Which of the crystals of three elements has the wanted minimum direct gap?

Out of 9 crystals of three elements, we wanted the one whose minimum direct gap is 8.509 eV, give or take 0.300 eV. Each candidate was calculated in turn with r2SCAN+rVV10, using VASP.

What we did know from the start is the mean atomic mass of each crystal:

```
candidate  structure  mean atomic mass (u)
PtSnSe4         P2/m                 104.9
Ge3Te2Se        P3m1                  92.0
BPO4             I-4                  17.6
HfTeSe        P6_3mc                 128.4
YHSe           P-6m2                  56.3
SnPbCl4         R-3m                  78.0
LuHS          P4/nmm                  69.3
ScGaN2           R3m                  35.7
AlHO2         Pmn2_1                  15.0
```

For crystals of three elements, earlier results suggest a trend: the mean atomic mass and the minimum direct gap tend to move in opposite directions, so those with a higher mean atomic mass mostly have a smaller minimum direct gap. This guides which one to pick.

Starting with LuHS, the calculated minimum direct gap is 0.662 eV.

This is less than the target, which points toward a lower mean atomic mass. BPO4, with 17.6 u, gives 8.522 eV.

That is close enough to 8.509 eV, so the search stops with this crystal.